Using LAMMPS 22 Jul 2025 with Tersoff, I determine at which biaxial strain in the (0001) plane the density of SiGe3 (P3m1) is 4.75 g/cm³, to within 0.02 g/cm³. The set of settings I can compute is fixed to -4.5, -3, -1.5 and 0 %, and no other setting can be checked.

The first run, at 0 %, gives 4.66 g/cm³. The result so far is too low. Since stretching a crystal usually lowers its density, I move to -3 %, which gives 4.88 g/cm³. A straight line through the last two runs reaches the target at about -1.2 %. The nearest available setting is -1.5 %, which gives 4.76 g/cm³. This is within the tolerance, so I stop here.